Among 9 crystals that contain oxygen, which one has a Sommerfeld coefficient of 1.481 mJ/(K²·mol of atoms), within 0.030 mJ/(K²·mol of atoms)? I find out with PBEsol+DMFT calculations in w2dynamics, one crystal at a time. For the structures themselves I relied on a prior relaxation with r2SCAN. The calculations assume a paramagnet at 600 K.

For each candidate, the maximum instantaneous d-shell moment is known from earlier work, and I collect the values in the following table.

```
candidate	max. instantaneous moment of a d shell (μB)
Zr5TiO6 (P-6)	1.433
LaCuO3 (cubic perovskite)	0.939
GaMoO4 (Cmmm)	1.592
RuO3 (P6_322)	1.680
Ca2Co2O5 (P4/mmm)	2.323
BaPdS2O (Cmcm)	0.964
SrLaNb2O6 (I-42m)	1.556
LuCuO3 (cubic perovskite)	0.953
NbPbO3 (cubic perovskite)	1.490
```

For crystals that contain oxygen, a larger maximum instantaneous d-shell moment has mostly gone with a larger Sommerfeld coefficient in earlier results, and this guides my choice.

I begin the search with LuCuO3 and obtain 0.629 mJ/(K²·mol of atoms). I need a higher value, so I go to a crystal with a larger maximum instantaneous d-shell moment. For BaPdS2O, with 0.964 μB, I get 1.488 mJ/(K²·mol of atoms). So this crystal is the one I wanted, and I stop here.